Problem: find the pressure for which the Grüneisen parameter of ZrO2 (P4_2/nmc) equals 1.73 within a tolerance of 0.02. Calculations use r2SCAN in VASP. Consider only 0, 5, 10, 15 and 20 GPa, since runs at any other setting are not possible here.

The first run, at 0 GPa, gives 2.02.

At the outermost setting the value is too high. The remaining candidates all lie on one side, and the next is 5 GPa. This run gives 1.88.

Drawing a straight line through the last two results puts the target near 10.4 GPa. The closest setting available is 10 GPa. It gives 1.83.

The line through the two most recent results meets the target at roughly 20.0 GPa. Rounded to an available setting, this is 20 GPa, giving 1.72.

Since this agrees with the target 1.73 within the tolerance, the search stops here.